### Searching crystals that contain cadmium for a given formation energy

Target: a formation energy of -0.996 eV/atom, with a tolerance of 0.070 eV/atom, from a pool of 10 crystals that contain cadmium. We calculate candidates one by one with MACE-MPA-0 in MACE 0.3.16. Here is the mean nearest-neighbour distance of each candidate, as found in earlier calculations.

\begin{tabular}{lr}
\hline
candidate & mean nearest-neighbour distance (Å) \\
\hline
Ca2CdC3N6 (C2/m) & 1.54 \\
Mg3CdO4 (Amm2) & 2.01 \\
Cd2SeS (P3m1) & 2.61 \\
CdZnS2 (F-43m) & 2.43 \\
CdCO3 (R-3c) & 1.51 \\
Mg3Cd2O5 (R-3m) & 2.19 \\
MgCdTe2 (R3m) & 2.83 \\
Cd6SeS5 (P3m1) & 2.59 \\
Cd2AsBr (R-3m) & 2.88 \\
Cd2TeSe (P-6m2) & 2.95 \\
\hline
\end{tabular}

We can use what is known for crystals that contain cadmium. In earlier results, those with a larger mean nearest-neighbour distance mostly had a higher formation energy, so that is how we pick.

The first calculation, for Cd2TeSe, gives a formation energy of -0.359 eV/atom. That is too high, so the next pick has a smaller mean nearest-neighbour distance: CdZnS2, at 2.43 Å. It gives -0.700 eV/atom. From the last two results, a straight line gives a mean nearest-neighbour distance of about 1.98 Å. Closest among the rest is Mg3CdO4 at 2.01 Å, which gives -2.314 eV/atom. Drawing a line through the last two points, the target sits near a mean nearest-neighbour distance of 2.35 Å. Mg3Cd2O5 comes closest with 2.19 Å and gives -2.114 eV/atom. After four runs, the picture is this: the rule points to a mean nearest-neighbour distance somewhere from 2.19 Å to 2.43 Å, and we have no untried candidate inside that range. The nearest result came from CdZnS2, with -0.700 eV/atom.